Searching crystals of space group P-4m2 for a given band gap

Among 10 crystals of space group P-4m2, I searched for a band gap of 1.11 eV within 0.10 eV, running PBE0 in PySCF 2.15.1 for one candidate at a time. All calculations use structures relaxed previously with r2SCAN.

The table lists the candidates and their mean atomic mass, which is known in advance.

```
candidate    mean atomic mass (u)
Ga2SbAs                      84.0
HfSiO4                       45.1
AlGaIn2Sb4                  101.7
HfTiO4                       48.4
In3AgAs2Te2                 107.2
Al2SbAs                      62.7
HfGeO4                       52.5
Si3Ge                        39.2
HfSnO4                       60.2
SiGe3                        61.5
```

In crystals of space group P-4m2, the mean atomic mass and band gap have mostly moved in opposite directions in earlier results: a higher mean atomic mass, a smaller band gap. That is used to pick the next candidate. I started with SiGe3. Result: 1.52 eV. The result is too high. Ga2SbAs, whose mean atomic mass is 84.0 u and so higher, gives 1.12 eV. That is close enough to 1.11 eV to be within the tolerance, so this crystal is the one sought.